We search 11 crystals of three elements for a minimum direct gap of 6.3 eV, within 0.2 eV. Candidates are calculated one by one with rSCAN in VASP. The geometries come from an earlier relaxation with PBEsol. The candidates and their known mean atomic mass are as follows.

```
candidate         mean atomic mass (u)
CsAu2Br3 (Cmcm)                  127.8
AlGa5Sb6 (Cm)                     92.2
Zn5Se2S3 (R3m)                    58.1
Si7GeC8 (R3m)                     22.8
Ga3Sb2As (I-4m2)                  87.9
CaPbS2 (R-3m)                     77.8
CsBrF (I4/mmm)                    77.3
Ga5InSb6 (Cm)                     99.5
Zn3Cd2Se5 (R3m)                   81.6
TiSiO4 (F-43m)                    23.3
SiCO4 (P6_3mc)                    17.3
```

Earlier results on crystals of three elements show mean atomic mass and minimum direct gap moving in opposite directions in most cases. So a higher mean atomic mass points to a smaller minimum direct gap. The first calculation, for Ga5InSb6, gives a minimum direct gap of 0.1 eV. The result falls short of the target, so a lower mean atomic mass is needed. SiCO4 has 17.3 u and gives 6.3 eV. So this crystal is the one. The search took two runs.